A search is made among 10 crystals of space group F-43m for a maximum zone-centre phonon frequency without LO shift of 1158 cm⁻¹, within 20 cm⁻¹. One candidate at a time is calculated, with PBEsol in Quantum ESPRESSO.

For guidance, the already known mean atomic mass of every candidate is tabulated below.

```
candidate   mean atomic mass (u)
SiGeO4                      27.5
BaTaSbO6                    59.6
KSrZrNbO6                   40.7
Li2GaAu                     70.1
MgZnAl4Te8                  87.0
LiTlGeF6                    44.2
Li2AlRu                     35.5
SrLiZrNbO6                  37.5
ZnCrFeCo                    58.0
MgZrTlIr                   128.0
```

Previous results for crystals of space group F-43m indicate that a higher mean atomic mass mostly comes with a lower maximum zone-centre phonon frequency without LO shift. Candidates were chosen with this in mind.

The first candidate is KSrZrNbO6, with a maximum zone-centre phonon frequency without LO shift of 871 cm⁻¹. Below target, so the next candidate has a lower mean atomic mass: SiGeO4 at 27.5 u, giving 1145 cm⁻¹. The target of 1158 cm⁻¹ is met by this crystal. The search is complete after two runs.